Which of 12 point defects in crystals that contain tellurium has a defect formation energy of 0.7 eV, within 0.1 eV? We calculate the defect formation energy candidate by candidate with PBE in VASP.

The table below lists the maximum shift of a host atom of each candidate from earlier calculations.

| candidate | crystal structure | defect | max. shift of a host atom (Å) |
|---|---|---|---|
| AgInTe2 | R3m | Te vacancy (next to 1 Ag and 3 In), cell of 27 atoms | 0.53 |
| Sb4Te3Se3 | Pm | Se-on-Te antisite (site 3 of 3), cell of 30 atoms | 0.09 |
| SnPbTeSe2 | – | Se-on-Te antisite, sheet, cell of 35 atoms | 0.07 |
| LaCuTeO | P4/nmm | Cu vacancy, cell of 31 atoms | 0.06 |
| ReTeS | F-43m | F interstitial, cell of 25 atoms | 0.03 |
| Pb2TeSe | R-3m | Te-on-Se antisite, cell of 32 atoms | 0.10 |
| K2Te | antifluorite | Te vacancy, cell of 23 atoms | 0.04 |
| In2TeC | R3m | Te vacancy, cell of 27 atoms | 0.44 |
| Cd5TeSe4 | R3m | Se vacancy (site 4 of 4), cell of 29 atoms | 0.91 |
| Sb4Te5Se | – | Se-on-Sb antisite (next to 1 Se and 5 Te), sheet, cell of 20 atoms | 0.77 |
| MgCd5Te3S3 | Pm | S vacancy (next to 2 Cd and 2 Mg), cell of 23 atoms | 0.75 |
| HfTeSe | – | Te vacancy, sheet, cell of 35 atoms | 0.45 |

Among point defects in crystals that contain tellurium, a larger maximum shift of a host atom mostly goes with a higher defect formation energy, according to earlier results. We use this to pick the next candidate.

1. The first candidate is the Se-on-Te antisite in SnPbTeSe2, and its defect formation energy comes out as −0.4 eV.
2. The result lies below the target. We move to a larger maximum shift of a host atom and choose the Te vacancy in In2TeC (0.44 Å), which yields 0.7 eV.

That is within the tolerance, so the search has found its crystal.